# Matching a wanted substitution energy within arsenic-doped crystals that contain oxygen

There are 11 candidates, all arsenic-doped crystals that contain oxygen. The goal is a substitution energy of 1.48 eV, with a tolerance of 0.30 eV. Calculations use PBEsol in the unnamed plane-wave code, one crystal at a time. Each candidate has a change in volume per atom from earlier calculations. These are listed below.

```
candidate    crystal structure                      defect  change in volume (%)
ZrSiO4                I4_1/amd  As-doped, cell of 48 atoms                 3.394
Sr2Ca2BiSbO               I4mm  As-doped, cell of 35 atoms                -1.502
SnO2                      Pa-3  As-doped, cell of 24 atoms                 9.288
AlCuO2                P6_3/mmc  As-doped, cell of 32 atoms                 4.111
ZnAl2O4                 spinel  As-doped, cell of 28 atoms                 3.487
Pt2Bi2O7                 Fd-3m  As-doped, cell of 44 atoms                -0.835
Sr3SiO                    Pnma  As-doped, cell of 40 atoms                -0.427
BiVO4                   I4_1/a  As-doped, cell of 24 atoms                 0.133
CdO                  rock salt  As-doped, cell of 32 atoms                 4.322
Ca3SiO5                    R3m  As-doped, cell of 27 atoms                 7.280
PaSO              half-Heusler  As-doped, cell of 24 atoms                 2.016
```

Earlier results for arsenic-doped crystals that contain oxygen show a trend. Those with a larger change in volume per atom mostly have a higher substitution energy. This guides the choice.

First up: As-doped ZrSiO4, with a calculated substitution energy of 9.07 eV. Too high. As-doped Sr2Ca2BiSbO, with a smaller change in volume per atom of -1.502 %, comes next. It yields -0.49 eV. Linear estimate for the change in volume per atom: about -0.493 %. Nearest remaining candidate: As-doped Sr3SiO, at -0.427 %. Result: -1.29 eV. The rule of thumb fails for As-doped Sr3SiO. The result moved away from the target. The change in volume per atom is only a partial guide. Since we fell short, we look for a larger change in volume per atom. As-doped PaSO, at 2.016 %, gives 2.19 eV. The result is too high. Next is As-doped BiVO4, with a smaller change in volume per atom (0.133 %). It gives 1.35 eV. This is the crystal sought. The search ends after five runs.